### The minimum direct gap across crystals that contain nickel and the search for a desired value

Calculations with Elk, using LDA, are performed candidate by candidate in order to find which of 8 crystals that contain nickel has a minimum direct gap of 1.186 eV, within 0.010 eV. The crystal structures had previously been relaxed with PBEsol.

The table below gives the mean atomic mass of each candidate, which is known in advance.

```
candidate  mean atomic mass (u)
TiNiSn                     75.1
ScNiBi                    104.2
ScNiSb                     75.1
TiNiGe                     59.7
TiNiSi                     44.9
ScNiP                      44.9
HfNiSi                     88.4
YNiSb                      89.8
```

In earlier results for crystals that contain nickel, the mean atomic masses and minimum direct gaps have mostly moved in opposite directions, a higher mean atomic mass usually meaning a smaller minimum direct gap. The selection follows this pattern. First in line is TiNiSi, with a calculated minimum direct gap of 1.250 eV. As the result exceeds the target, the next candidate should have a higher mean atomic mass. TiNiGe, with 59.7 u, yields 1.348 eV. Against expectation, TiNiGe lies further from the target than before, which shows that the mean atomic mass alone does not decide the outcome. We proceed with the search. The next candidate, HfNiSi, has a higher mean atomic mass, namely 88.4 u, since the last result was too high. Its value is 1.059 eV. To raise the result, a candidate with a lower mean atomic mass is needed, and TiNiSn (75.1 u) is calculated next, giving 1.182 eV. This is the crystal that was sought, and the search ends after four runs.